**Finding the pressure that gives Zn2Al3InO8 (R-3m) a chosen mean nearest-neighbour distance**

At what pressure does the mean nearest-neighbour distance of Zn2Al3InO8 (R-3m) come to 1.9309 Å, within 0.0020 Å? I answered this with r2SCAN calculations in VASP 6.6.1. In practice, runs were possible at the following settings and no others: 0, 4, 8 and 12 GPa.

The first run, at 8 GPa, gives 1.9212 Å. It is known that pressure usually brings the atoms closer together. As the result up to this point was too low, this pointed towards 4 GPa, which gave 1.9319 Å.

This lies close enough to the target of 1.9309 Å, and the search was therefore stopped after two runs. If the runs are interpolated, a value of exactly 1.9309 Å would occur at roughly 4.37 GPa.